The question was which of 11 crystals of space group P-3m1 had an elastic constant C13 of 18.1 GPa, within 0.5 GPa. We calculated the elastic constant C13 one candidate at a time, with rVV10 in the unnamed plane-wave code. Earlier calculations gave the formation energy of each candidate. The table lists them.

```
candidate,formation energy (eV/atom)
VCrTe4,-0.1830
MoTeSe,-0.3595
Ga2GeBi2Te7,-0.1538
PtSnS4,-0.4741
Hf3MoS8,-1.4033
CdGe2I6,-0.7849
CdGe2Cl6,-1.0974
Sc2Ge2Se3S2,-1.0992
Ga2CoS4,-0.6674
Co2CCl2,-0.1342
V2Pd3S8,-0.6758
```

For crystals of space group P-3m1, earlier data linked formation energy and elastic constant C13. A higher formation energy mostly came with a higher elastic constant C13. That guided which candidate we tried.

The search began with Ga2GeBi2Te7, which gave 24.0 GPa. That was too high. So a crystal with a lower formation energy came next: Ga2CoS4, with -0.6674 eV/atom. It gave 18.3 GPa. The crystal matched the target. We stopped here.